Question: at which strain along [001] under uniaxial stress does the density of FeSn2 (I4/mcm) reach 8.671 g/cm³, within 0.005 g/cm³? Answered with SevenNet-0 calculations in SevenNet 0.13.0. Calculations can be done at -2, -1, 0, +1 and +2 % only.

Starting at 0 %, the result is 8.719 g/cm³. The value so far is too high. Since stretching a crystal usually lowers its density, the next setting is +2 %, which gives 8.669 g/cm³.

This is within the tolerance, so the search ends. Exactly 8.671 g/cm³ corresponds to about +1.92 %, by interpolation.